The question here is which of 12 crystals of space group P4/mmm has an elastic constant C33 of 396 GPa, within 10 GPa. We calculate the elastic constant C33 for one candidate at a time with PET-OMat-S+D3(BJ) in UPET 0.3.1.

Here is the formation energy of each candidate, taken from earlier calculations.

| candidate | formation energy (eV/atom) |
|---|---|
| CsNaPb2Br6 | -1.369 |
| K3HI2 | -1.131 |
| Na5PH2 | -0.202 |
| Na3HI2 | -0.976 |
| YSc5N6 | -2.061 |
| ScAl2InN4 | -0.974 |
| Rb5PH2 | -0.126 |
| Li5PH2 | -0.506 |
| CsNaPb2Cl6 | -1.611 |
| K2CuCl4 | -1.585 |
| K5PH2 | -0.177 |
| Sc2AlInN4 | -1.264 |

The choice is guided by a trend seen in earlier results for crystals of space group P4/mmm: the ones with a higher formation energy mostly have a lower elastic constant C33.

First up is Sc2AlInN4, with an elastic constant C33 of 320 GPa. That is too low. The next candidate, K2CuCl4, has a lower formation energy (-1.585 eV/atom) and gives 27 GPa. The result for K2CuCl4 went the wrong way, so the formation energy alone does not decide it. We continue with the search. Since that falls short, we go for a lower formation energy. YSc5N6, with a formation energy of -2.061 eV/atom, gives 399 GPa. This is close enough to the target of 396 GPa, so the search ends with this crystal after three runs.